Locating a prescribed density within crystals of three elements

This search runs through 11 crystals of three elements one at a time, calculating the density with LDA in GPAW 26.7.0, until one gives 7.1 g/cm³ within 0.3 g/cm³. Known beforehand for all candidates is the mean atomic mass, given here:

```
candidate          mean atomic mass (u)
BaAl2Si2 (I4/mmm)                  49.5
Al4CuRu (P4/mmm)                   45.4
MgHgTe2 (P-4m2)                   120.0
HfPtS4 (P2/m)                      83.6
WAsI (P-6m2)                      128.6
B2AsP (Cm)                         31.9
AlMo6Sn (Pm-3)                     90.2
ZrTaC2 (P4/mmm)                    74.0
Ga3SbAs2 (I-4m2)                   80.1
Al4GaAs5 (Cm)                      55.2
SnPbTe2 (P4/nmm)                  145.3
```

Previous results on crystals of three elements indicate that the density is mostly higher when the mean atomic mass is higher. This trend directs the search. The calculation for Ga3SbAs2 comes first and yields 5.5 g/cm³. Since the value is below the target, the search moves to a higher mean atomic mass. AlMo6Sn, at 90.2 u, yields 9.8 g/cm³. A straight line through the two latest results gives a mean atomic mass of about 83.9 u. HfPtS4 comes nearest with 83.6 u, and its result is 7.3 g/cm³. HfPtS4 meets the target of 7.1 g/cm³ with 7.3 g/cm³, after three runs.